Setting the formation energy of Al5GaAs6 (Cm) through the choice of share of Al replaced by B

For Al5GaAs6 (Cm), which share of Al replaced by B brings the formation energy to -0.26 eV/atom, within 0.03 eV/atom? Each trial is a PBE calculation in GPAW. The available settings are 0, 20, 60, 80 and 100 %. There are no runs at any other setting.

We start at 100 %. That gives 0.06 eV/atom.

We started at one end of the settings and landed too high. So the search continues on the only side left, with 60 %, giving -0.04 eV/atom.

The last step helped but fell short, so 20 % next. It gives -0.28 eV/atom.

Inside the tolerance. The search finishes after three runs.

If we interpolate between runs, the value -0.26 eV/atom falls at about 23.3 %.

The table below repeats each run from the text above, in chronological order.

| share replaced (%) | formation energy (eV/atom) |
|---|---|
| 100 | 0.06 |
| 60 | -0.04 |
| 20 | -0.28 |